Candidates from crystals of space group Cm for a given band gap

Using GPAW with GLLB-SC, candidates among 13 crystals of space group Cm are calculated one by one until one has a band gap of 0.435 eV, within 0.100 eV. Geometries come from an earlier relaxation with PBE.

Already available for all candidates is the mean atomic mass:

```
candidate,mean atomic mass (u)
MgZnO2,30.4
YScGa4N6,41.4
SiGeN2O,28.9
ZnCdHgTe3,126.9
Zn5Cd5Se8S2,79.2
AlGa5P6,46.8
Al3GaIn2As6,69.2
YGa2InO6,43.9
MgZn2O3,33.8
Ge2TeS,76.2
Sc2AlGaB2N6,24.4
GeSnSe2,87.3
ZnCd3Se4,89.8
```

Choice of candidate uses a trend from earlier results: among crystals of space group Cm, those with a higher mean atomic mass mostly have a smaller band gap.

First candidate: Al3GaIn2As6, with a band gap of 1.188 eV.

To bring the value down, GeSnSe2 is chosen (mean atomic mass 87.3 u, higher). Result: 0.414 eV.

It meets the target of 0.435 eV. This is the crystal sought.